Here the task is to pick, out of 10 crystals that contain bromine, one whose mean nearest-neighbour distance is 2.2121 Å, within 0.0300 Å. Each candidate is run separately with r2SCAN+D3(BJ) in VASP.

Already known for every crystal is the mean atomic mass, given in the table below.

```
candidate,mean atomic mass (u)
SiBr4 (P-43m),69.5
LiAg3Br4 (Pm-3m),81.3
TeBr4 (I4_1/amd),89.4
Be2BrCl3 (Cm),34.0
SnBr4 (P-43m),87.7
PbBr4 (P-43m),105.4
Bi2BrClO2 (Imma),94.2
WAsBr (Pm),112.9
La2GeBr2 (R-3m),102.1
GeBr4 (P-43m),78.4
```

To pick the next candidate, it helps that earlier results for crystals that contain bromine show the mean nearest-neighbour distance mostly rising with the mean atomic mass: a higher mean atomic mass tends to mean a larger mean nearest-neighbour distance.

Starting with WAsBr, the result is 2.5650 Å. With the last result too high, SnBr4 follows (mean atomic mass 87.7 u, which is lower), and it gives 2.4560 Å. That is too high, so a crystal with a lower mean atomic mass comes next: SiBr4, whose mean atomic mass is 69.5 u. It gives 2.1934 Å. This crystal matches 2.2121 Å within tolerance, which ends the search.